Calculations with r2SCAN in VASP were used to find the share of Ta replaced by Nb at which TiTaC2 (P2/m) has a formation energy of −0.9378 eV/atom, within 0.0020 eV/atom. Calculations are restricted to the settings 0, 33.3, 66.7 and 100 %, and no others can be run.

The first run, at 0 %, gave −0.9504 eV/atom. Since the first run already used an extreme setting and its value came out too low, the search could only continue in one direction. The next run was made at 66.7 %, which gave −0.9228 eV/atom. A straight line through the last two runs reaches the target at about 30 %. The nearest available setting, 33.3 %, was run next and gave −0.9380 eV/atom. The tolerance is met by this value, so the search was concluded.